At which biaxial strain in the (001) plane does Na2MgGeO4 (C2/m) have a band gap of 2.920 eV, within 0.020 eV? We answer this question with PBEsol calculations in GPAW 26.7.0. Only the settings -3, -1.5, 0, +1.5 and +3 % are open to us for calculations.

At −3 %, our first run yields 3.019 eV.

I start at one end of the range, and the result is too high. This leaves settings on one side only. With −1.5 %, the value becomes 2.910 eV.

This lies within the tolerance of the target, so the search ends after two runs.

By interpolation between the runs, the value of exactly 2.920 eV corresponds to about −1.64 %.